Which of 15 crystals of space group P6_3/mmc has a density of 12.649 g/cm³, within 0.300 g/cm³? We answer this by calculating candidates one by one with AM05 in VASP. The mean atomic mass of each candidate is already known and is listed below.

```
candidate	mean atomic mass (u)
C	12.01
MgVN2	25.82
VCuO2	36.62
Ti2Zn	53.70
Ta3AlC2	98.98
Ni2Ge	63.34
Ti2Al	40.91
SiGe2	57.78
TiO2	26.62
InCuO2	52.59
GaN	41.87
Nb2PC	57.20
Ni2Si	48.49
Li3As	23.94
Ti2Sn	71.48
```

The choice is guided by a trend seen in earlier results for crystals of space group P6_3/mmc: a higher mean atomic mass mostly comes with a higher density.

1. The first candidate is InCuO2, and its density comes out as 6.354 g/cm³.
2. This is too low, so we turn to a crystal with a higher mean atomic mass: Ta3AlC2, with 98.98 u. It gives 12.633 g/cm³.

This crystal is the one we were looking for, found after two runs.